The search for a given minimum direct gap among crystals that contain selenium

Among 8 crystals that contain selenium, one with a minimum direct gap of 2.8 eV within 0.1 eV is sought. Candidates are calculated one after the other with PBE0@PBE using GPAW. The calculations were performed on crystal structures that had first been relaxed with PBEsol. Each candidate is listed below together with its mean atomic mass, which is already known.

```json
[
  {"candidate": "Cd2TeSe (P-4m2)", "mean atomic mass (u)": 108},
  {"candidate": "Zn3HgSeS3 (P3m1)", "mean atomic mass (u)": 71},
  {"candidate": "ZrHfSeO3 (Pmm2)", "mean atomic mass (u)": 66},
  {"candidate": "KLiTa2Se6 (R3)", "mean atomic mass (u)": 88},
  {"candidate": "Zn2TeSe (P-4m2)", "mean atomic mass (u)": 84},
  {"candidate": "SrLi4Se2I2 (P4/mmm)", "mean atomic mass (u)": 59},
  {"candidate": "AlGa2InSe6 (Cm)", "mean atomic mass (u)": 76},
  {"candidate": "ZrHf3Se8 (Pmm2)", "mean atomic mass (u)": 105}
]
```

For crystals that contain selenium, previous results suggest that the mean atomic mass and the minimum direct gap tend to move in opposite directions: those with a higher mean atomic mass mostly have a smaller minimum direct gap. This serves as a guide in the present search. The first candidate is AlGa2InSe6, with a minimum direct gap of 1.7 eV. The result is below the target, which points to a crystal with a lower mean atomic mass. For ZrHfSeO3, with a mean atomic mass of 66 u, the value obtained is 2.8 eV. The result matches the target of 2.8 eV within the tolerance, so this crystal is identified as the one sought.